# Finding the biaxial strain in the (010) plane at which Nb4Zn3Al6Si3 (Pmm2) attains a chosen density

The aim here is to find at which biaxial strain in the (010) plane the density of Nb4Zn3Al6Si3 (Pmm2) comes to 5.564 g/cm³, within 0.010 g/cm³. I answer this with PBEsol calculations in VASP 6.6.1. Calculations can be carried out only at the following settings: -1, 0, +1 and +2 %.

My first run used 0 % and gave a value of 5.633 g/cm³. The value obtained so far was too high. Since stretching a crystal usually lowers its density, I chose +2 % as the next setting, which gave 5.498 g/cm³.

The last two runs, joined by a straight line, point to about +1.0 %. At +1 %, the closest available setting, I obtained 5.563 g/cm³. The result agrees with the target within the tolerance, and the search was complete after three runs.